Screening crystals of space group Pm by volume per atom

Problem: which of 14 crystals of space group Pm has a volume per atom of 23.3 Å³, within 0.6 Å³? The volume per atom is calculated with PBE+D3(BJ) in CP2K 2026.2, one candidate at a time.

Known in advance is the mean atomic mass of every candidate:

```
candidate    mean atomic mass (u)
Zn3HgSe4                     89.1
RbK3Cl2F2                    39.0
Hg4Te2SeS                   146.1
Sn4Te2SeS5                   80.8
Zn4Te2SeS                    78.5
Cd4Te2SeS                   102.0
AlGa2InAs3P                  67.1
InCu2Ag                      87.4
Sb4Te4SeS                   110.8
Sb4TeSeS2I4                 105.4
SiGeSn2O8                    38.8
AlGaSbAs                     73.3
Sn4TeSe2S5                   76.7
CuAg5Sn2                    105.0
```

For crystals of space group Pm, earlier results suggest that a higher mean atomic mass mostly comes with a larger volume per atom. The candidates are picked with this in mind. For Zn4Te2SeS, the first candidate, the calculation gives 24.8 Å³. To bring the value down, AlGaSbAs is taken next, since its mean atomic mass is lower (73.3 u). The result is 26.0 Å³. Against the rule of thumb, AlGaSbAs moved the value away from the target. The mean atomic mass alone does not decide, and the search goes on. To bring the value down, AlGa2InAs3P is taken next, since its mean atomic mass is lower (67.1 u). The result is 23.6 Å³. That matches the target of 23.3 Å³, and the search stops after three runs.